Here is a search problem. For In3BP4 (P-43m), at which pressure does the mean nearest-neighbour distance come to 2.2442 Å within 0.0010 Å? The runs use PBE in GPAW. Only the settings 0, 0.5, 1, 1.5 and 2 GPa are open to us, so we work with these.

Our first try is at 0 GPa, and it comes out at 2.2536 Å.

So far the result is too high. Here it helps that pressure usually brings the atoms closer together. Following that, we move to 0.5 GPa, which gives 2.2487 Å.

Using a linear estimate through the last two points gives about 0.96 GPa. The nearest setting is 1 GPa, and there the value is 2.2439 Å.

The result falls within the tolerance, so the search is finished after three runs.